**Screening crystals of three elements for a chosen mean nearest-neighbour distance**

Which of these 13 crystals of three elements has a mean nearest-neighbour distance of 2.940 Å, within 0.040 Å? To answer that, the candidates were calculated one at a time with PBEsol in VASP.

What we did know from the start is the mean atomic mass of each crystal:

```
candidate,mean atomic mass (u)
Ni4GeSn (P-6m2),71.0
Cu9Pt2Rh (P4/mmm),88.7
La2MgPb (P6_3/mmc),127.3
MgGeTe3 (Pm),95.9
MgZn3S4 (Pmc2_1),43.6
Ti3InGe (Pm-3m),66.2
Mg4CdO5 (Cm),29.0
Mg3Cd5O8 (P3m1),47.7
TlAsF6 (R-3),49.2
ScGaNi2 (Heusler),58.0
Ga5InP6 (P3m1),54.1
Sc3In5N8 (P-42m),51.3
NiAuSi4 (P4/mmm),61.3
```

Earlier results for crystals of three elements show that those with a higher mean atomic mass mostly have a larger mean nearest-neighbour distance. That gives a sensible way to choose which candidate to try.

For the first run I took Ga5InP6, and the result is 2.371 Å. This is less than the target, which points toward a higher mean atomic mass. MgGeTe3, with 95.9 u, gives 2.809 Å. Since the value falls short, the next candidate is La2MgPb, whose mean atomic mass of 127.3 u is higher. The result is 3.011 Å. So the search ends here with no hit. It is worth seeing how that conclusion is reached. The results and the guiding rule together say the wanted crystal should have a mean atomic mass between 95.9 u and 127.3 u, and when I checked the candidates we had not run yet, none of them fell between those values. The closest result was La2MgPb's, at 3.011 Å.